We ask at which strain along [001] under uniaxial stress the mean nearest-neighbour distance of PdSn4 (Ccce) reaches 2.7739 Å, within 0.0006 Å, and answer this with calculations using PBEsol in VASP. We restrict the runs to -1.5, -1, -0.5 and 0 %, and no intermediate settings are computed.

The first run, at -1 %, gives 2.7727 Å.

The value so far is too low. Since stretching a crystal usually moves its atoms apart, the search moves to -0.5 %, which gives 2.7755 Å.

Between the adjacent settings -1 % and -0.5 %, the result passes through 2.7739 Å, but neither setting comes within the tolerance. Of the two, -1 % lies closer, giving 2.7727 Å. Interpolating linearly, the target corresponds to roughly -0.79 %.